## Matching a wanted formation energy among crystals that contain boron

Among 11 crystals that contain boron, we seek one whose formation energy is 0.2451 eV/atom, within 0.0400 eV/atom. Calculations with PBE+D3(BJ) in the unnamed plane-wave code check the candidates one at a time.

Earlier calculations give the volume per atom of each candidate. The table lists them.

| candidate | volume per atom (Å³) |
|---|---|
| AlB5N6 (P-6m2) | 10.2 |
| BP (Fmm2) | 15.9 |
| B5SbN6 (P-6m2) | 11.0 |
| AlB2Sb3 (P-6m2) | 21.9 |
| AlB3P4 (Imm2) | 17.0 |
| InB3P2N2 (Imm2) | 14.3 |
| Al2GaBN4 (P-6m2) | 12.0 |
| AlB3P2N2 (Imm2) | 14.0 |
| ScB5N6 (P-6m2) | 10.2 |
| AlBP2 (Amm2) | 18.7 |
| GaB3P2N2 (Imm2) | 14.2 |

Among crystals that contain boron, a larger volume per atom mostly goes with a higher formation energy, according to earlier results. The search uses this to pick the next candidate.

We start with ScB5N6. The result is -0.0909 eV/atom.

Too low. AlB3P2N2 has a larger volume per atom, namely 14.0 Å³, so it comes next. It gives -0.2091 eV/atom.

The result for AlB3P2N2 moved away from the target, against the rule of thumb. So the volume per atom is not all that counts. The search goes on. To bring the value up, we need a larger volume per atom. AlB3P4 has 17.0 Å³ and gives 0.2545 eV/atom.

The result is within the tolerance of the target value. This crystal is the answer.